The task is to tune the biaxial strain in the (010) plane for TaNbAl2O8 (Cm) until its mean nearest-neighbour distance is 1.8820 Å, give or take 0.0010 Å. Each run is a PBE calculation in VASP. Runs are possible only at -2, -1, 0, +1 and +2 %.

Starting at 0 % gives 1.8769 Å. We try +2 % next, because the value is too low and stretching a crystal usually moves its atoms apart. The run gives 1.8852 Å.

A straight line through the last two runs reaches the target at about +1.2 %. The nearest available setting is +1 %. It gives 1.8818 Å. The result lies within the tolerance, so the search is over.